This brief searches 10 crystals of space group P6_3/mmc for a density of 1.983 g/cm³ within 0.100 g/cm³. Candidates are calculated one by one with PBE in GPAW 26.7.0.

Listed below is the mean atomic mass of each candidate, known beforehand.

```
candidate  mean atomic mass (u)
Nb2AsC                       68
BaNaPdH3                     45
Na3Sb                        48
K3Sb                         60
Rb3Sb                        95
NaLiS2                       24
SiSb                         75
Ba3BiN                      127
Zr2Ti                        77
RbLiTe2                      87
```

The choice is guided by earlier results for crystals of space group P6_3/mmc: where the mean atomic mass is higher, the density is mostly higher too.

The search starts with K3Sb, which gives 2.266 g/cm³.

Too high, so the search moves to a lower mean atomic mass and takes Na3Sb, with 48 u. The result is 2.665 g/cm³.

Against the rule of thumb, Na3Sb lands further from the target. The mean atomic mass alone does not decide the outcome, and the search goes on. As the value is above the target, BaNaPdH3 is chosen next for its lower mean atomic mass of 45 u. It yields 4.526 g/cm³.

Contrary to the rule of thumb, the result for BaNaPdH3 moves away from the target, so the mean atomic mass is only a rough guide. The search continues. As the value is above the target, NaLiS2 is chosen next for its lower mean atomic mass of 24 u. It yields 1.963 g/cm³.

That matches the target of 1.983 g/cm³ within the tolerance, so this is the crystal looked for, found after four runs.